We look among 10 crystals that contain cadmium for one with an effective hole mass of 0.84 mₑ, within 0.03 mₑ. The effective hole mass is calculated with LDA in CP2K, one candidate after another. The crystal structures used here had been relaxed beforehand with r2SCAN. As a starting point, earlier calculations supply the minimum direct gap of each candidate, summarised below.

| candidate | minimum direct gap (eV) |
|---|---|
| MgZn3Cd2O6 (Cm) | 0.4 |
| Cd5Se2S3 (Cm) | 0.5 |
| Cd6Te5S (P-4m2) | 0.4 |
| CdPb4Te4S (R3m) | 0.6 |
| CdS (P3m1) | 0.8 |
| Zn2Cd2HgS5 (R3m) | 0.4 |
| Zn2Cd3Sn3O8 (C2) | 1.1 |
| MgZn3CdSe5 (Imm2) | 1.0 |
| Mg2Cd3Te5 (R3m) | 0.9 |
| Mg4Cd3O7 (Imm2) | 1.1 |

The search is guided by a trend seen in earlier results for crystals that contain cadmium, namely that those with a larger minimum direct gap mostly also have a larger effective hole mass.

1. We begin with MgZn3Cd2O6, whose effective hole mass comes out at 0.32 mₑ.
2. The result lies below the target, and we therefore turn to a crystal with a larger minimum direct gap: Mg2Cd3Te5, whose minimum direct gap is 0.9 eV. It gives 0.22 mₑ.
3. Contrary to the rule of thumb, Mg2Cd3Te5 takes us further from the target. The minimum direct gap evidently does not decide the matter alone, and we continue. We are below the target, so a crystal with a larger minimum direct gap comes next. For Zn2Cd3Sn3O8, with 1.1 eV, the value is 0.85 mₑ.

This crystal therefore meets the target of 0.84 mₑ within the tolerance, and the search ends after three runs.